The aim is to find the thickness of a hydrogen-capped film with (001) faces for which Ge (diamond) has a band gap of 0.624 eV, with a tolerance of 0.080 eV. Each run is a calculation with PBE in GPAW. Calculations are available only at the following settings: 4.3, 8.5, 12.8 and 17.1 Å.

The first run, at 8.5 Å, gives 1.061 eV.

The result is above the target. A single run does not tell us the direction, so a second one follows at 12.8 Å, giving 0.645 eV. The result lies within the tolerance, and no further runs are needed.